Calculations with PBEsol+D3 in SIESTA were used to find, among 16 crystals that contain copper, one whose mean nearest-neighbour distance is 2.206 Å, within 0.030 Å. One candidate was calculated at a time.

The mean atomic mass is already known for every candidate and is listed below:

\begin{tabular}{lrr}
\hline
candidate & structure & mean atomic mass (u) \\
\hline
Cu2Se & Pn-3m & 68.69 \\
Cu2O & Pn-3m & 47.70 \\
GaCuO2 & R-3m & 41.32 \\
AlCuSe2 & R-3m & 62.12 \\
Cu2HgSiS4 & I-42m & 60.50 \\
CuSbN2 & I-42d & 53.33 \\
Li2CuAgS2 & P-4m2 & 41.57 \\
AlCuO2 & P6\_3/mmc & 30.63 \\
LiCuS & P4\_2/mmc & 34.18 \\
Cu2HgSiSe2S2 & Fmm2 & 72.23 \\
GaCuTe2 & I-42d & 97.12 \\
InCuO2 & R-3m & 52.59 \\
GaCuSe2 & I-42d & 72.80 \\
InCuSe2 & P-4m2 & 84.08 \\
CuPN2 & I-42d & 30.63 \\
AlCuSe2 & I-42d & 62.12 \\
\hline
\end{tabular}

In the search, use was made of earlier results for crystals that contain copper, which show that a larger mean nearest-neighbour distance is mostly found together with a higher mean atomic mass.

For GaCuO2, the first candidate, the mean nearest-neighbour distance came out as 1.882 Å.

Too low, so the search moved to a higher mean atomic mass, choosing AlCuSe2 (R-3m) at 62.12 u. It gave 2.328 Å.

A straight line through the last two results puts the target at a mean atomic mass of about 56.43 u. Of the candidates left, CuSbN2 comes nearest (53.33 u), and it gave 2.038 Å.

By a linear estimate through the last two results, the target lies at a mean atomic mass of about 58.42 u. Among the remaining candidates, Cu2HgSiS4 is closest, at 60.50 u, and gave 2.232 Å.

The target of 2.206 Å is met within the tolerance, so this crystal is the one that was sought.